### Finding the pressure that gives CaMg2Sb2 (P-3m1) the wanted band gap

At which pressure does the band gap of CaMg2Sb2 (P-3m1) reach 0.52 eV, within 0.01 eV? We answer this with PBEsol calculations in VASP 6.6.1. We can run the calculations only at 0, 2, 4, 6 and 8 GPa.

The first run, at 0 GPa, gives 0.67 eV.

We begin at the edge of the range and get a value that is too high. This leaves one direction open, so we continue with 4 GPa and obtain 0.52 eV.

That hits the target. The search ends at 4 GPa with 0.52 eV, after two runs.